The aim is to identify which of 10 crystals that contain tungsten has a mean nearest-neighbour distance of 1.986 Å, within 0.030 Å. The mean nearest-neighbour distance is calculated for one candidate at a time, using AM05 in SIESTA 5.4.2. Each candidate is listed below together with its mean atomic mass, which is already known.

```
candidate	structure	mean atomic mass (u)
HfW	P4/mmm	181
TiW	P4/mmm	116
MgWO4	P2/c	45
TiNbWMoO8	Pm	46
HfWS5	I4mm	75
Al2W3	C2/m	121
WMo	Cmmm	140
HfTiWMoO8	Pm	53
Ti2WN3	Immm	54
TaWN	P3m1	126
```

The selection of candidates is guided by earlier results for crystals that contain tungsten, in which a higher mean atomic mass mostly goes with a larger mean nearest-neighbour distance. HfW is taken as the first candidate. The calculated mean nearest-neighbour distance is 2.784 Å. Being above the target, this result points to a crystal with a lower mean atomic mass. HfWS5, whose mean atomic mass is 75 u, gives 2.271 Å. This is too high, so a crystal with a lower mean atomic mass is chosen next: MgWO4, with a mean atomic mass of 45 u. It gives 1.885 Å. From the last two results, a linear estimate indicates a mean atomic mass of approximately 53 u. The next candidate is therefore HfTiWMoO8 (53 u), with the result 1.977 Å. This is the crystal that was sought, and the search concludes here.